The task is to find the biaxial strain in the (100) plane at which Ga (Cmce) has a maximum zone-centre phonon frequency without LO shift of 177.21 cm⁻¹, to within 0.60 cm⁻¹. I use SevenNet-l3i5 in SevenNet for the runs. Only the following settings can be used for a run: 0, +1.2, +2.4 and +3.6 %.

At 0 %, the first calculation yields 181.68 cm⁻¹. Because the first run, at the end of the range, gave a value that was too high, I could only move in one direction. I chose +1.2 % and obtained 177.17 cm⁻¹. The search is complete after two runs, as the result falls within the tolerance.